Which of 11 crystals of space group Pm has an effective electron mass of 0.49 mₑ, within 0.02 mₑ? The effective electron mass is calculated with PBE in CP2K, one candidate at a time.

The following table lists the minimum direct gap of the candidates. All values come from earlier calculations.

| candidate | minimum direct gap (eV) |
|---|---|
| Ga2InBN4 | 1.2 |
| Si11Ge5 | 0.6 |
| Al5GaSb4AsP | 0.5 |
| YAl3O6 | 3.7 |
| Y3Sc2In3N8 | 1.4 |
| Al2In4AsP5 | 0.8 |
| ZrSi2GeO8 | 1.5 |
| AlGa2BN4 | 2.8 |
| HfSi2Ge3N8 | 2.3 |
| La2YAlO6 | 3.4 |
| YAlGa2N4 | 2.1 |

The choice follows a trend seen in earlier results for crystals of space group Pm. Those with a larger minimum direct gap mostly have a larger effective electron mass.

1. Al5GaSb4AsP is calculated first. It gives 0.11 mₑ.
2. The result is too low. We turn to a larger minimum direct gap and choose AlGa2BN4 (2.8 eV). It yields 0.30 mₑ.
3. The value falls short of the target. A larger minimum direct gap is called for. YAl3O6 has 3.7 eV and gives 0.67 mₑ.
4. A linear estimate from the last two results points to a minimum direct gap near 3.3 eV. The closest remaining candidate is La2YAlO6 (3.4 eV). Its result is 0.52 mₑ.

The search ended without a match. The results so far and the search rule place the wanted crystal at a minimum direct gap between 2.8 eV and 3.4 eV. No untried candidate falls in that range. The closest result was that of La2YAlO6, at 0.52 mₑ.